Finding a crystal with a given density among crystals that contain iridium

The question is which of 9 crystals that contain iridium has a density of 9.3 g/cm³ within 0.4 g/cm³. To answer it, we calculate the density with PBE in Quantum ESPRESSO 7.5, taking the candidates one by one. The mean atomic mass of each candidate is known beforehand and is listed below.

```
candidate           mean atomic mass (u)
IrMoO5 (Amm2)                      52.60
CoNiIr2Si4 (Pm)                    76.80
Ba2LaIrO6 (R-3)                    70.18
Al3Cu3Ir2 (P-6m2)                  82.00
ZrIr3 (Cu3Au type)                166.97
TiPt2IrSi4 (Pm)                    92.82
ZrIr (CsCl type)                  141.72
IrRu (CsCl type)                  146.64
MgAlIr2 (Heusler)                 108.93
```

Our choice is guided by earlier results for crystals that contain iridium, in which a higher mean atomic mass mostly went along with a higher density. Our first choice is MgAlIr2, for which we obtain 12.7 g/cm³. Since the result is too high, CoNiIr2Si4 comes next. Its mean atomic mass of 76.80 u is lower. The calculation gives 9.5 g/cm³. The result lies close enough to the target of 9.3 g/cm³, and this crystal is therefore the one sought.